Choosing biaxial strain in the (0001) plane to set the volume per atom of Zn3TeO6 (R3)

Using PBEsol in VASP 6.6.1, I look for the biaxial strain in the (0001) plane at which Zn3TeO6 (R3) reaches a volume per atom of 10.365 Å³, within 0.020 Å³. Runs are available at -3.6, -2.4, -1.2 and 0 % and at no other settings.

My first run is at 0 %. It gives 10.785 Å³.
The value so far is too high. Since stretching a crystal usually gives it more volume, I moved to -1.2 %, which gives 10.645 Å³.
A linear estimate from the two latest runs gives about -3.6 %. The closest setting I can use is -3.6 %. It gives 10.373 Å³.
It matches the target of 10.365 Å³ within the tolerance. Search complete.